Screening of crystals that contain selenium for band gap

Which of 13 crystals that contain selenium has a band gap of 1.73 eV, within 0.10 eV? The band gap is calculated for one candidate at a time with PBE0 in PySCF. Before these calculations, the structures were relaxed with PBE. For each candidate the mean atomic mass is known beforehand:

```
candidate             mean atomic mass (u)
Hg4Te3Se (P-43m)                     158.0
ZnHgSeS (R3m)                         94.3
ZnSe (wurtzite)                       72.2
Li2Se (antifluorite)                  31.0
CdSe (wurtzite)                       95.7
Cd4Te3Se (P-43m)                     113.9
Hg2SeS (P3m1)                        128.1
Pb2SeS (R-3m)                        131.4
Pb2TeSe (P3m1)                       155.2
Cd2TeSe (P-4m2)                      107.8
In2CdSe4 (I-4)                        94.0
ZnCd2SeS2 (P3m1)                      72.2
AuSbTeSe (P3m1)                      131.3
```

Candidates are selected according to a trend among crystals that contain selenium: earlier results show that a higher mean atomic mass mostly goes with a smaller band gap.

1. For AuSbTeSe, the first candidate, the band gap comes out as 0.00 eV.
2. Too low, so the search turns to a lower mean atomic mass, choosing In2CdSe4 (94.0 u), which gives 2.30 eV.
3. From the last two results, a linear estimate gives a mean atomic mass of about 103.2 u. The closest candidate left is Cd2TeSe (107.8 u), which gives 1.79 eV.

This crystal meets the criterion, and the search concludes after three runs.